**Pressure needed for a given Fermi velocity in YGa2 (P6/mmm)**

Which pressure gives YGa2 (P6/mmm) a Fermi velocity of 6.960 ×10⁵ m/s, to within 0.004 ×10⁵ m/s? r2SCAN runs in VASP settle this. The accessible settings are limited to 0, 1, 2 and 4 GPa.

Starting at 0 GPa, the result is 6.875 ×10⁵ m/s.
An extreme setting was tried first, and its value is too low. The search therefore moves to the remaining side, starting with 1 GPa, which yields 6.902 ×10⁵ m/s.
A straight line through the last two runs reaches the target at about 3.1 GPa. The nearest available setting is 4 GPa, which gives 6.961 ×10⁵ m/s.
That is within the tolerance. The search stops here, after three runs.